Among 9 crystals that contain oxygen, the search looks for a band gap of 7.571 eV, within 0.200 eV. Each candidate receives its own calculation with evGW0@r2SCAN in VASP 6.6.1. The geometries rest on a prior relaxation with HSE06+D3, a different method from the one used for the values. The table below gives the known mean atomic mass for all candidates.

| candidate | structure | mean atomic mass (u) |
|---|---|---|
| CO2 | Pa-3 | 15 |
| SO2 | Aea2 | 21 |
| HgO | Pnma | 108 |
| CO2 | Pbcn | 15 |
| CO2 | P4_2/mnm | 15 |
| H4CN2O | Pnma | 8 |
| CO2 | rutile | 15 |
| RuC3Br2O3 | C2/m | 38 |
| FeC5O5 | C2/c | 18 |

The search relies on a trend from earlier results for crystals that contain oxygen: where the mean atomic mass is higher, the band gap is mostly smaller.

1. The search starts with CO2 (P4_2/mnm), whose band gap comes out at 11.000 eV.
2. The value is too high, so RuC3Br2O3, with a higher mean atomic mass of 38 u, comes next and gives 5.258 eV.
3. The last two results, joined by a straight line, point to a mean atomic mass of about 29 u. SO2 (21 u) lies nearest and gives 7.499 eV.

This matches the target of 7.571 eV, and the search ends after three runs.